**Locating a crystal with a set maximum atomic spin moment among crystals that contain chromium**

This report covers a search among 9 crystals that contain chromium for a maximum atomic spin moment of 2.1 μB within 0.1 μB. Each candidate is calculated separately with LDA in the unnamed code. Table of mean nearest-neighbour distances for all candidates, taken from earlier calculations:

| candidate | mean nearest-neighbour distance (Å) |
|---|---|
| CrN (rock salt) | 1.9951 |
| Mn2CrGaN (P4_2/mmc) | 2.0061 |
| CrFe3Ge8 (C222) | 2.4672 |
| CrAuO2 (C2/m) | 1.9825 |
| Cr2CuSe4 (spinel) | 2.3504 |
| Cr2Te3 (R-3) | 2.6482 |
| CrPd3 (Cu3Au type) | 2.6822 |
| Cr2Se3 (R-3) | 2.4514 |
| NaCrO2 (C2/m) | 2.0514 |

Earlier results for crystals that contain chromium show that those with a larger mean nearest-neighbour distance mostly have a larger maximum atomic spin moment. This guides the choice of candidates.

1. Run 1: CrN, 1.1 μB.
2. Too low. Moving to a larger mean nearest-neighbour distance, Cr2Se3 (2.4514 Å) is calculated and yields 2.3 μB.
3. A straight line through the two latest points meets the target near a mean nearest-neighbour distance of 2.3754 Å, so Cr2CuSe4 (2.3504 Å) is chosen. Result: 2.5 μB.
4. Contrary to the guiding rule, Cr2CuSe4 is further from the target. Other factors besides mean nearest-neighbour distance are involved, and the search goes on. Since the result is above target, NaCrO2 is chosen for its smaller mean nearest-neighbour distance of 2.0514 Å. It gives 2.2 μB.

This crystal meets the target, and no further candidates need to be checked.